We look for the thickness of a film with (11-20) faces at which the ionisation energy of CdTe (wurtzite) equals 5.610 eV, allowing a tolerance of 0.006 eV. The answer comes from calculations with r2SCAN in VASP. The data set covers the settings 6.9, 9.2, 11.5 and 13.8 Å and no others.

A first calculation at 9.2 Å yields 5.687 eV. The value is above the target. One run alone does not show the direction, so we try 11.5 Å next and obtain 5.628 eV. Since the last step helped but fell short, we move further, to 13.8 Å, where the value is 5.609 eV. This meets the target within the tolerance, and the search stops after three runs.